Biaxial strain in the (001) plane needed for a target mean nearest-neighbour distance in Co5Si3Ge2 (P4/mmm)

The biaxial strain in the (001) plane giving Co5Si3Ge2 (P4/mmm) a mean nearest-neighbour distance of 2.416 Å (within 0.001 Å) is sought. Each run uses SevenNet-0 in SevenNet. Runs are available only at 0, +0.75, +1.5 and +2.25 %.

The first calculation, at 0 %, gives 2.405 Å. Value so far is too low. Since stretching a crystal usually moves its atoms apart, the next setting is +0.75 %, which gives 2.410 Å. A line through the last two results gives about +1.65 %. Nearest setting is +1.5 %, result 2.417 Å. This is within the tolerance around the target of 2.416 Å, so the search ends here after three runs.

All runs described above, in the order they were made:

```
strain (%)	mean nearest-neighbour distance (Å)
0	2.405
0.75	2.410
1.5	2.417
```